GaGeBiSe4 (I-4m2): setting the change in volume per atom by adjusting the pressure

To find the pressure at which GaGeBiSe4 (I-4m2) has a change in volume per atom of -3.480 % (within 0.200 %), I did a series of SevenNet-l3i5 runs with SevenNet. I should mention that I'm limited to 1, 2, 3 and 4 GPa, and runs at any other setting aren't possible.

To begin with I did a run at 3 GPa and got -4.981 %.

Too low, then, though from one point there's no telling which way to go. I therefore did a second run at 4 GPa, which came out at -6.411 %.

Drawing a straight line through the last two results gives about 2.0 GPa for the target. The closest setting I could use was 2 GPa, and there the result was -3.456 %.

That falls within the tolerance, so no further runs were needed.